The aim is to find, among 10 crystals of space group Immm, one whose band gap comes to 2.65 eV, within 0.10 eV. I ran PBEsol in SIESTA 5.4.2 for one candidate at a time. The structures used here had already been relaxed with PBE.

Here are the candidates with their mean atomic mass, which I had before the search.

| candidate | mean atomic mass (u) |
|---|---|
| Mg2ZnO3 | 27.0 |
| ZnCd2O3 | 56.4 |
| ZnSn2O3 | 58.5 |
| Hf2MoN3 | 82.5 |
| Zr2NbC3 | 51.9 |
| Mg2CdO3 | 34.8 |
| YAl2N3 | 30.8 |
| Fe2Ni3 | 57.6 |
| Ca2ZnO3 | 32.3 |
| Mg2HgO3 | 49.5 |

Among crystals of space group Immm, the earlier calculations mostly pair a higher mean atomic mass with a smaller band gap. I applied this rule only to crystals of space group Immm when choosing the next candidate.

1. First I calculated ZnSn2O3 and got 0.00 eV.
2. Since the result was too low, the next candidate needed a lower mean atomic mass. I chose Mg2ZnO3, with 27.0 u, and got 2.69 eV.

Since this result is within the tolerance, I stopped here. This is the crystal the search was for.